I wanted to know at which pressure the density of Sr2ZrSnO6 (P4/mmm) reaches 5.965 g/cm³, within 0.020 g/cm³. I answered this with calculations using rigid-ion Morse in LAMMPS. I can only run the calculation at the following settings: 0, 3, 6, 9 and 12 GPa.

At 0 GPa, the first run gives 5.735 g/cm³. The current value is too low. From physics, pressure raises the density. The next setting is therefore 6 GPa, and there the value is 5.928 g/cm³. The last step went the right way but not far enough, so I ran 12 GPa, further on. It gives 6.099 g/cm³. The target lies between the results at 6 GPa and 12 GPa, so I ran 9 GPa, which lies between them. It gives 6.016 g/cm³. Between the adjacent settings 6 GPa and 9 GPa, the results bracket 5.965 g/cm³, but both miss it by more than the tolerance. The closest is 6 GPa, which gives 5.928 g/cm³. Interpolating linearly, I would expect 5.965 g/cm³ at about 7.3 GPa.